Search among crystals of four elements for a crystal with a given band gap

Calculations with r2SCANh in VASP were run on one candidate at a time to find which of 9 crystals of four elements had a band gap of 4.951 eV, within 0.200 eV. These calculations started from structures that had already been relaxed with PBE.

The candidates and their known mean atomic mass were as follows.

\begin{tabular}{lrr}
\hline
candidate & structure & mean atomic mass (u) \\
\hline
TiSnPb2O6 & P4/mmm & 67.7 \\
NaLuBiI & P4/mmm & 133.5 \\
Si4GeSnO12 & C2 & 27.5 \\
LuYAl2O6 & P-3m1 & 41.4 \\
TaNb2AsP2 & Cm & 83.9 \\
Sc2TiSiO7 & Cm & 25.3 \\
ZrHf2SiO8 & Amm2 & 50.4 \\
Rb2BaSrBr6 & P2\_1/c & 87.5 \\
AlGa4InSb6 & Cm & 95.9 \\
\hline
\end{tabular}

In earlier results for crystals of four elements, a smaller band gap was mostly found where the mean atomic mass was higher. This trend guided the search.

1. For the first candidate, Sc2TiSiO7, the calculated band gap was 5.419 eV.
2. To bring the value down toward the target, Si4GeSnO12 was taken next for its higher mean atomic mass of 27.5 u. The result was 5.231 eV.
3. The value was too high. The search moved to a higher mean atomic mass with LuYAl2O6 (41.4 u), which gave 4.998 eV.

Its result lay close enough to the target of 4.951 eV, so this was the crystal that was looked for.